**Target band gap: a search among crystals that contain oxygen**

The task is to find a crystal with a band gap of 0.853 eV, within 0.200 eV, among 13 crystals that contain oxygen. Calculations run one by one with LDA in Quantum ESPRESSO.

The following table gives the formation energy of each candidate. All values come from earlier calculations.

| candidate | formation energy (eV/atom) |
|---|---|
| Bi2SeO2 (I4/mmm) | −1.16 |
| HfTa2NbO8 (Cmm2) | −3.19 |
| ZrHfO4 (I-4m2) | −3.84 |
| La2AlGaO6 (C2/m) | −3.39 |
| TaGaO4 (P3_121) | −2.60 |
| Mg2HfPbO6 (Amm2) | −2.30 |
| ZrTiO4 (P2_1) | −3.62 |
| Sr2HfPbO6 (Amm2) | −2.83 |
| Sr2ZrTiO6 (I4/m) | −3.62 |
| BaSrZnMoO6 (R-3m) | −2.72 |
| Li2SeO (P6_3mc) | −1.14 |
| Li2TiMoO6 (R-3) | −2.69 |
| LaYO3 (C2/m) | −3.82 |

Guide for this search: among crystals that contain oxygen, those with a higher formation energy mostly have a smaller band gap. This comes from earlier results.

The first candidate is Sr2ZrTiO6. Its band gap comes out as 2.767 eV. Too high. So the next pick has a higher formation energy. TaGaO4, with −2.60 eV/atom, gives 4.544 eV. The result for TaGaO4 moved away from the target, against the rule of thumb. The formation energy is not all that counts. The search goes on. Since the value lies above the target, the search picks Li2SeO, whose formation energy of −1.14 eV/atom is higher. It gives 0.000 eV. Linear estimate: formation energy about −1.41 eV/atom. Closest left: Bi2SeO2, at −1.16 eV/atom. Value: 0.472 eV. The result is below the target. Mg2HfPbO6 has a lower formation energy (−2.30 eV/atom) and is tried next. It gives 0.949 eV. This crystal fits. The search is complete after five runs.